At which strain along [001] under uniaxial stress does the volume per atom of Co4Cu3Ag (I4/mmm) reach 12.284 Å³, within 0.005 Å³? Calculations with PBE in Quantum ESPRESSO answer this. Values are available at 0, +0.8, +1.6 and +2.4 %. Other settings have no entries.

The search begins at 0 %, with a result of 12.204 Å³.

The last value was too low. It is known that stretching a crystal usually gives it more volume. The next run therefore uses +0.8 %, and the result is 12.233 Å³.

Drawing a straight line through the last two results puts the target near +2.21 %. The closest setting we can use is +2.4 %. The result is 12.310 Å³.

A straight line through the last two runs reaches the target at about +1.86 %. The nearest available setting is +1.6 %. It gives 12.285 Å³.

That is within the tolerance. In total the search took four runs.